## Exercise: finding a target formation energy among crystals of space group P4/mmm

Which of 14 crystals of space group P4/mmm has a formation energy of -3.2871 eV/atom, to within 0.1000 eV/atom? The formation energy is calculated for one candidate at a time, with r2SCAN+rVV10 in the unnamed code. Earlier calculations have already provided the mean nearest-neighbour distance for all the candidates, which are listed here.

```
candidate,mean nearest-neighbour distance (Å)
Sr3Fe2CoO6,2.1169
K2SnPbCl6,2.9819
GaAu5P,2.6750
Ti2NiW,2.6561
Mg3ZnO4,2.0961
CaHf2PbO6,2.2068
SrLaFe2O5,2.1166
Al3NiCu2,2.5076
Sr2NbPbO6,2.2059
AlNi2Cu,2.4709
TaAlC2,2.1831
Ba2TaInO6,2.1756
TaInSn2O6,2.1407
SrHfAl2O6,1.9700
```

Previous work on crystals of space group P4/mmm shows that a larger mean nearest-neighbour distance mostly comes with a higher formation energy, which gives us a sensible order in which to try the candidates.

1. Our first candidate, Ti2NiW, gives -0.1873 eV/atom.
2. Since the value is too high, we try SrHfAl2O6, whose mean nearest-neighbour distance is smaller at 1.9700 Å. The result is -3.2774 eV/atom.

That matches the target of -3.2871 eV/atom within the tolerance, and the search is complete after two runs.